# Target lattice parameter c of In2Pd3PCl (R3m): scan over pressure

Calculations with SevenNet-l3i5 in SevenNet 0.13.0 were run for In2Pd3PCl (R3m) to find the pressure giving a lattice parameter c of 13.672 Å, within 0.020 Å. Runs were limited to 0, 2.5, 5 and 7.5 GPa, and the answer was sought among these settings only.

At 0 GPa, the first calculation gave 13.824 Å. The value at that point was too high. Since pressure usually shortens the lattice parameters, the next run used 5 GPa, which gave 13.546 Å. From the last two runs, a linear estimate placed the target near 2.7 GPa. We used the closest available setting, 2.5 GPa, and obtained 13.667 Å. The value fell within the tolerance around the target of 13.672 Å, which ended the search.